### The shear strain between [0001] and [1-100] at which NaLiNb2O6 (R3) reaches a target band gap

For NaLiNb2O6 (R3), we search for the shear strain between [0001] and [1-100] that gives a band gap of 3.16 eV, within 0.01 eV, using PBE as implemented in CP2K. We compute this quantity only at 0, +0.75, +1.5 and +2.25 %.

We start at +2.25 % and obtain 3.13 eV. The search starts at one end of the range, where the value turns out too low. The remaining settings all lie on one side, and the run with +1.5 % returns 3.16 eV. The result meets the tolerance, and no further runs are needed.